The aim was to find the share of Ge replaced by Sn at which the band gap of GeSe2 (I-42d) reached 0.96 eV within 0.02 eV. This was determined from WC calculations in SIESTA 5.4.2. The grid of settings comprised 0, 25, 50, 75 and 100 % only.

A first calculation was made at 25 % and gave 1.05 eV.
As the first result lay above the target and its dependence on the setting was not yet known, the next run was made at 50 %. This gave 0.95 eV.
The value was within the tolerance, and the search was complete after two runs.
Between the runs, interpolation gave about 47.5 % as the setting for exactly 0.96 eV.